**The biaxial strain in the (110) plane required for a target minimum direct gap of Cs2SnPbBr6 (P4/mmm)**

Calculations with GLLB-SC in GPAW are used to find the biaxial strain in the (110) plane that brings the minimum direct gap of Cs2SnPbBr6 (P4/mmm) to 1.73 eV, within 0.02 eV. The geometries used here had been relaxed with PBE. Calculations are available only at the following settings: -2.4, -1.2, 0, +1.2 and +2.4 %.

Starting at 0 %, the value comes out as 2.05 eV. This is too high, and one run does not show which way to go. A second run at +2.4 % gives 2.15 eV.

The last step went the wrong way, so the next run is on the other side, at -1.2 %. It gives 1.90 eV. A straight line through the two latest runs gives about -3.6 %. Rounded to the nearest setting, -2.4 %, the run yields 1.74 eV. With this value inside the tolerance, the search is complete after four runs.